The task is to find which of 10 crystals of space group Pm that contain sulfur has a volume per atom of 25.288 Å³, within 0.500 Å³. We calculate the volume per atom for one candidate at a time with PBEsol in VASP. We already know the mean atomic mass of all candidates. Here it is:

\begin{tabular}{lr}
\hline
candidate & mean atomic mass (u) \\
\hline
Pb6Te2Se3S & 147 \\
Cs2S3N2O3 & 44 \\
Cu4BiAs2PS4 & 64 \\
Cd4Te2SeS & 102 \\
Zn2Pb2Te3S & 120 \\
LiAuH2S2 & 45 \\
MgCd2HgSe2S2 & 84 \\
Lu2Y2S3O3 & 67 \\
Zr3HfS8 & 59 \\
NaAgH2S2 & 33 \\
\hline
\end{tabular}

For crystals of space group Pm that contain sulfur, earlier results suggest that the mean atomic mass and the volume per atom rise together: a higher mean atomic mass mostly means a larger volume per atom. The choice of candidate follows this rule.

First we calculate NaAgH2S2 and get 17.162 Å³. Since the result is too low, the next candidate should have a higher mean atomic mass. We take MgCd2HgSe2S2 (84 u) and get 26.094 Å³. A straight line through the last two results puts the target at a mean atomic mass of about 79 u. Among the remaining candidates, Lu2Y2S3O3 comes nearest (67 u), and it gives 17.836 Å³. The search stops here with no hit. Judging from the results and the selection rule, the mean atomic mass of the wanted crystal should lie between 67 u and 84 u, and no candidate left on the list has a mean atomic mass in that window. For reference, the nearest value came from MgCd2HgSe2S2: 26.094 Å³.